We want to find the strain along the line at right angles to a shortest lattice vector under uniaxial stress that brings the mean nearest-neighbour distance of SnPbO2 (single layer) to 2.2409 Å, with a tolerance of 0.0006 Å, using PBE calculations in VASP. We are restricted to the settings 0, +0.5, +1 and +2 %, and no other runs can be performed.

The first run, at +0.5 %, gives 2.2318 Å. At this stage the value is too low. It is known that stretching a crystal usually moves its atoms apart, and so the setting +1 % should bring the value closer to the target. The run gives 2.2347 Å. A linear estimate from the last two points puts the target at roughly +2.07 %, so the next run is at +2 %, the nearest setting we can use. It yields 2.2406 Å. That is close enough to 2.2409 Å to meet the tolerance, and the search is therefore finished.

The runs discussed so far are gathered here, listed in the order in which they were performed.

```json
[
  {"strain (%)": 0.5, "mean nearest-neighbour distance (Å)": 2.2318},
  {"strain (%)": 1, "mean nearest-neighbour distance (Å)": 2.2347},
  {"strain (%)": 2, "mean nearest-neighbour distance (Å)": 2.2406}
]
```